At which pressure does the volume per atom of Al4Te2SeS (P3m1) reach 22.59 Å³, within 0.20 Å³? We answer this with PBE+D3(BJ) calculations in the unnamed plane-wave code. Our choice is restricted to 0, 2, 4 and 8 GPa, because these are the only settings at which a run can be done.

The starting run at 2 GPa comes out at 25.06 Å³.
The value so far is too high. Since pressure lowers the volume per atom, the next run uses 4 GPa, which gives 24.05 Å³.
A straight line through the last two runs reaches the target at about 6.9 GPa. The nearest setting available is 8 GPa, and it gives 22.60 Å³.
This is close enough to 22.59 Å³, so the search is complete after three runs.